Let's find which of 8 films with (111) faces reaches a work function of 4.240 eV, within 0.020 eV. The work function of each candidate comes from RPBE in Quantum ESPRESSO, one at a time. Earlier calculations give us the mean nearest-neighbour distance for each candidate. They are collected here:

| candidate | crystal structure | film | mean nearest-neighbour distance (Å) |
|---|---|---|---|
| Cu2Au(111) | – | 7 Å, Cu at the surface | 2.74 |
| Zr(111) | – | 10 Å, Zr at the surface | 3.13 |
| ZrHf(111) | – | 10 Å, Hf at the surface | 3.08 |
| ZrTi(111) | – | 10 Å, Ti at the surface | 2.95 |
| Ni2Au(111) | – | 7 Å, Ni at the surface | 2.69 |
| ZrTa(111) | – | 10 Å, Ta at the surface | 2.99 |
| Au(111) | – | 7 Å, Au at the surface | 2.89 |
| Ag2Au(111) | – | 7 Å, Ag at the surface | 2.89 |

For films with (111) faces, the mean nearest-neighbour distance and the work function have mostly moved in opposite directions in earlier results: a larger mean nearest-neighbour distance, a smaller work function. That tells us where to look next.

1. Let's begin with ZrTa(111). Its work function is 4.471 eV.
2. We're over the target, so the next candidate should have a larger mean nearest-neighbour distance. ZrHf(111) has 3.08 Å, and it comes out at 4.274 eV.
3. The linear estimate says a mean nearest-neighbour distance of about 3.10 Å. The best match left is Zr(111), with 3.13 Å, and it comes out at 4.144 eV.

Think of it as an interval on the number line, from 3.08 Å to 3.13 Å. That's where the mean nearest-neighbour distance ought to be, given the results and the rule behind the search. Every untried candidate lies outside it. The nearest point we actually reached is ZrHf(111), at 4.274 eV, so the search ends there.